Find the share of S replaced by Br for which the maximum gap near the Fermi level of Zn2GaCuS4 (I-42m) equals 0.83 eV, within 0.05 eV. The calculations use PBEsol and run in VASP. Calculations are available only at 0, 6.25, 12.5 and 25 %.

Start with 6.25 %. The calculation returns 1.03 eV.

Too high. With one point we cannot tell which way to move. So we try 25 %. The result is 0.40 eV.

Draw a straight line through the last two results. It meets the target near 12.2 %. We run at 12.5 %, the closest setting. The result is 0.80 eV.

This is within the tolerance, so the search ends.

For reference, the runs are listed below in the order in which they were made.

| share replaced (%) | max. gap near the Fermi level (eV) |
|---|---|
| 6.25 | 1.03 |
| 25 | 0.40 |
| 12.5 | 0.80 |